Among 8 single layers, one with an electron affinity of 5.067 eV within 0.040 eV is sought. Candidates are calculated one after another using HSE06 in the unnamed plane-wave code. The calculations start from structures that had already been relaxed with r2SCAN.

From earlier calculations, the candidates have the following values of band gap.

```
candidate  band gap (eV)
Hf2SeS3             1.77
YTe2I2              1.70
ZrTe2I2             1.75
Sb2Te3              1.04
ThTe2I2             2.24
Zr2SeS3             1.66
Bi2Te3              1.41
HfTe2I2             1.85
```

Earlier results for single layers show that those with a larger band gap mostly have a smaller electron affinity. This trend guides the choice of candidates.

1. Hf2SeS3 is taken first and gives 4.902 eV.
2. A result below the target calls for a crystal with a smaller band gap. The next candidate, Zr2SeS3 (1.66 eV), gives 5.088 eV.

This crystal is therefore the one sought, and the search ends.